At what biaxial strain in the (0001) plane does the volume per atom of SiSn (wurtzite) reach 28.75 Å³, to within 0.04 Å³? We answer this with calculations using optB88-vdW in SIESTA 5.4.2. The choice is restricted to -0.5, 0, +0.5 and +1 %, since these are the only settings at which a run can be made.

Starting at -0.5 %, we find 28.29 Å³. So far the value is too low. Physics gives a clear hint here: stretching a crystal usually gives it more volume. Following that hint, we move to +0.5 % and obtain 28.76 Å³. That is close enough to the target of 28.75 Å³, so we stop. An exact value of 28.75 Å³ would lie, by interpolation, at about +0.479 %.